Finding the biaxial strain in the (001) plane that gives SrO (rock salt) a chosen lattice thermal conductivity at 300 K

The aim is to find the biaxial strain in the (001) plane at which SrO (rock salt) has a lattice thermal conductivity at 300 K of 13.54 W/(m K), within 0.08 W/(m K). Each run is a PBEsol calculation in Quantum ESPRESSO. The available settings are -3, -2, -1 and 0 %, and no others can be run.

The first setting is 0 %, and it gives 12.12 W/(m K). The first result, from a setting at the edge of the range, falls short of the target. What is left lies on one side of that setting. The run with -2 % follows, and its result is 13.74 W/(m K).

The target is enclosed by the runs at -2 % and 0 %. The next run, at -1 %, lies between them and gives 13.51 W/(m K). This result is close enough to the target, so no further run is needed.